Question: which biaxial strain in the (110) plane gives LiIn2Ru (Heusler) a Fermi velocity of 6.238 ×10⁵ m/s, to within 0.020 ×10⁵ m/s? Runs with FLEUR MaX-R8.1 at the WC level settle it. The geometries come from an earlier PBEsol relaxation. We can run at 0, +1.5, +3 and +4.5 % and at no other setting.

Starting at 0 %, we obtain 6.454 ×10⁵ m/s.

Since the first run was already at an end of the range and came out too high, all remaining settings lie on one side. +1.5 % is next and gives 6.351 ×10⁵ m/s.

A linear estimate from the last two runs puts the target at about +3.1 %, so we run the closest setting, +3 %, and get 6.232 ×10⁵ m/s.

This lies close enough to the target of 6.238 ×10⁵ m/s, and the search is complete after three runs.